The density of Sr2TiO4 (I4/mmm) is to be brought to 5.21 g/cm³, within 0.01 g/cm³, by a suitable choice of biaxial strain in the (001) plane. The calculations use PBEsol in VASP. For this question the available settings are -3, -2, -1 and 0 %. No other values can be computed.

At 0 %, the first run yields 5.07 g/cm³. Here the value is too low, and stretching a crystal usually lowers its density. This points to −2 % as the next setting, which yields 5.21 g/cm³. This result, 5.21 g/cm³ at −2 %, lies within the tolerance, and the search ends after two runs.